Finding a crystal with the wanted maximum zone-centre phonon frequency without LO shift among crystals that contain aluminium

I looked for a crystal among 12 crystals that contain aluminium with a maximum zone-centre phonon frequency without LO shift of 449 cm⁻¹, give or take 10 cm⁻¹. Each candidate was calculated in turn with PBE+D3(BJ) in CP2K 2026.2. Earlier calculations already give the bulk modulus for all candidates. Here they are:

| candidate | bulk modulus (GPa) |
|---|---|
| AlAs (zinc blende) | 72.4 |
| Al2GaSb2As (P3m1) | 56.3 |
| AlInSbAs (P3m1) | 53.5 |
| AlP (zinc blende) | 87.3 |
| LaAlTe3 (P3m1) | 30.8 |
| AlSb (zinc blende) | 53.4 |
| AlN (zinc blende) | 196.4 |
| Al2GaAsN2 (P3m1) | 117.9 |
| AlGaInP3 (Imm2) | 78.1 |
| Al4As3P (P-43m) | 75.9 |
| Al4Sb3As (Amm2) | 56.7 |
| Al2PN (Pmn2_1) | 117.3 |

I chose the next candidate using a trend from earlier results for crystals that contain aluminium: where the bulk modulus is higher, the maximum zone-centre phonon frequency without LO shift is mostly higher as well.

1. First candidate: AlAs, with 362 cm⁻¹.
2. Too low. I moved to Al2GaAsN2, whose bulk modulus is higher at 117.9 GPa, and got 621 cm⁻¹.
3. The linear estimate from the last two points gives a bulk modulus of about 87.7 GPa. Of the remaining crystals, AlP comes closest at 87.3 GPa, with 445 cm⁻¹.

This is the crystal I was looking for, so the search ends here.